## Crystals of two elements screened for a target bulk modulus

From a set of 10 crystals of two elements, a crystal with a bulk modulus of 76.5 GPa (tolerance 6.0 GPa) is sought. The calculations are carried out with optB86b-vdW in VASP 6.6.1, for one candidate at a time.

The mean nearest-neighbour distance of each candidate is known from earlier calculations and is listed below.

```json
[
  {"candidate": "Co2P (antifluorite)", "mean nearest-neighbour distance (Å)": 2.222},
  {"candidate": "PbS (rock salt)", "mean nearest-neighbour distance (Å)": 2.976},
  {"candidate": "Rh2Sb (antifluorite)", "mean nearest-neighbour distance (Å)": 2.600},
  {"candidate": "SnP (rock salt)", "mean nearest-neighbour distance (Å)": 2.786},
  {"candidate": "Al2Cu (antifluorite)", "mean nearest-neighbour distance (Å)": 2.494},
  {"candidate": "CuPd (CsCl type)", "mean nearest-neighbour distance (Å)": 2.587},
  {"candidate": "SnAs (rock salt)", "mean nearest-neighbour distance (Å)": 2.886},
  {"candidate": "SiC (zinc blende)", "mean nearest-neighbour distance (Å)": 1.894},
  {"candidate": "SnBi (rock salt)", "mean nearest-neighbour distance (Å)": 3.158},
  {"candidate": "SnSb (rock salt)", "mean nearest-neighbour distance (Å)": 3.076}
]
```

The search is guided by earlier results for crystals of two elements: in these, a larger mean nearest-neighbour distance is mostly accompanied by a lower bulk modulus.

The first candidate is SiC, whose bulk modulus comes out as 214.7 GPa. With the value too high, Rh2Sb is chosen next for its larger mean nearest-neighbour distance of 2.600 Å. The calculation returns 170.7 GPa. That is too high, so the next candidate has a larger mean nearest-neighbour distance: SnBi, at 3.158 Å. It gives 50.0 GPa. From the last two results, a linear estimate suggests a mean nearest-neighbour distance of about 3.035 Å. The nearest candidate still available is SnSb, with a mean nearest-neighbour distance of 3.076 Å. It returns 54.7 GPa. The straight line defined by the last two results meets the target at a mean nearest-neighbour distance of approximately 2.696 Å. The next calculation is therefore for SnP, whose mean nearest-neighbour distance of 2.786 Å is the closest available, and it gives 78.1 GPa. The result is within the tolerance, and the search ends with this crystal.